Crystals of three elements: selecting by band gap

Target: a band gap of 2.61 eV, within 0.20 eV. Candidates: 9 crystals of three elements. Method: WC in Elk 10.4.9, one calculation at a time. The crystal structures were relaxed beforehand with a different method, PBEsol.

The mean atomic mass is known for all of them. It is listed below.

| candidate | mean atomic mass (u) |
|---|---|
| LaPtSb (P-6m2) | 151.92 |
| YInN2 (R-3m) | 57.94 |
| NbAg3S4 (P-43m) | 68.09 |
| LaIr2Si2 (I4/mmm) | 115.90 |
| Ti2SiGe (P2/m) | 49.11 |
| LuYO3 (P3m1) | 62.37 |
| NaInF4 (R-3m) | 35.63 |
| HfGeSe (P4/nmm) | 110.03 |
| Ta6CuAu (Pm-3) | 168.28 |

Among crystals of three elements, earlier results link the two properties. When the mean atomic mass is higher, the band gap is mostly smaller. The choice follows this.

LuYO3 is calculated first. It gives 4.18 eV. Since the result is too high, the next candidate has a higher mean atomic mass. This is HfGeSe, with 110.03 u. Its result: 0.00 eV. By a linear estimate the target lies at a mean atomic mass near 80.27 u. Among those left, NbAg3S4 is closest (68.09 u). Its result: 1.67 eV. After three runs, no crystal was found. The wanted crystal should have a mean atomic mass from 62.37 u to 68.09 u. This follows from the results and from the rule that guided the search. None of the remaining candidates falls in that window. The nearest value came from NbAg3S4: 1.67 eV.